Finding the share of Te replaced by S at which AlTe (rock salt) reaches a given mean nearest-neighbour distance

In this exercise, the share of Te replaced by S is varied until the mean nearest-neighbour distance of AlTe (rock salt) equals 2.8259 Å within 0.0200 Å. The values are calculated with PBEsol using VASP 6.6.1. The admissible settings for a run are 0, 25, 50, 75 and 100 %. No other values can be treated.

The first run, at 0 %, gives 2.8939 Å. The first run was made at the extreme setting, and the value obtained is too high. Only settings on one side remain, so 25 % is taken next. It gives 2.8313 Å. This agrees with the target within the tolerance, and the search concludes.